This example shows how to search for the strain along [1-100] under uniaxial stress that brings the volume per atom of HfSiC2 (P3m1) to 13.083 Å³, within 0.007 Å³. Each run is a PBEsol calculation in GPAW 26.7.0. You cannot pick any setting you like, though. A run can be carried out at 0, +1, +2 and +3 % only.

Our first calculation is at +2 %. The result is 13.128 Å³. So far the value is too high. Since stretching a crystal usually gives it more volume, the next setting to try is 0 %, which gives 13.034 Å³. A straight line through the last two runs reaches the target at about +1.0 %. The nearest setting available is +1 %, which gives 13.082 Å³. This is near enough to 13.083 Å³, so we stop after three runs.